The goal is the biaxial strain in the (110) plane at which Zn2TeS (P-4m2) has a mean nearest-neighbour distance of 2.417 Å, to within 0.001 Å. Each run uses PET-OMAD-S in UPET 0.3.1. The available settings are -2.25, -1.5, -0.75 and 0 %. No others can be computed.

We start at -0.75 % and get 2.422 Å.

Current value: too high. Because stretching a crystal usually moves its atoms apart, we move to -1.5 %. Result: 2.417 Å.

The target is 2.417 Å, and this result lies within the tolerance. We stop here.